# Finding the pressure at which KBe2BO3F2 (R32) reaches a given density

We wish to determine the pressure for which KBe2BO3F2 (R32) has a density of 3.075 g/cm³, allowing a tolerance of 0.070 g/cm³. Each trial is a calculation with PBEsol, carried out in VASP 6.6.1. Runs may be carried out at 0, 5, 10, 15 and 20 GPa, and at no other settings.

Starting at 0 GPa, we obtain 2.397 g/cm³.

As the value found so far is too low and pressure raises the density, the search continues with 10 GPa. The result at this setting is 3.190 g/cm³.

The runs at 0 GPa and 10 GPa bracket the target. A calculation at 5 GPa, between these two, gives 2.864 g/cm³.

The search ends without a suitable setting. The results for 5 GPa and 10 GPa, which are adjacent settings, lie on either side of 3.075 g/cm³, yet neither is within the tolerance. Of the two, 10 GPa comes closest, giving 3.190 g/cm³. Interpolating linearly between them, one would reach the target at about 8.2 GPa.